Among 16 crystals that contain indium, we seek one with a formation energy of -0.36 eV/atom to within 0.08 eV/atom, calculating the formation energy with AM05 in SIESTA 5.4.2 for one candidate at a time.

The mean atomic mass, already known for every candidate, is listed below.

| candidate | structure | mean atomic mass (u) |
|---|---|---|
| AlInO3 | R3c | 38 |
| InAlSb2 | Cm | 96 |
| CaIn2Te4 | I-4 | 111 |
| TaInSe2 | P-6m2 | 113 |
| KInTe2 | I4/mcm | 102 |
| TaInSeS | Pmc2_1 | 102 |
| Sc2AlInN4 | I-4m2 | 36 |
| Ga2InN3 | Imm2 | 49 |
| AlInSbAs | Pmm2 | 85 |
| AlIn2Cu3O6 | C2/m | 45 |
| Li2InRhO4 | P-3m1 | 37 |
| InTe | rock salt | 121 |
| Sc2GaInO6 | R-3 | 37 |
| GaIn3Te4 | I-42m | 116 |
| Na3In2Cl5 | C2/m | 48 |
| CuInS2 | I-42d | 61 |

The choice of candidates is guided by the observation, from earlier results for crystals that contain indium, that a higher mean atomic mass tends to coincide with a higher formation energy.

The initial calculation, for KInTe2, returns a formation energy of -0.74 eV/atom. With the value too low, a higher mean atomic mass is sought, and InTe (121 u) is selected. It returns -0.31 eV/atom. The result agrees with -0.36 eV/atom within the tolerance, so this crystal is the one sought.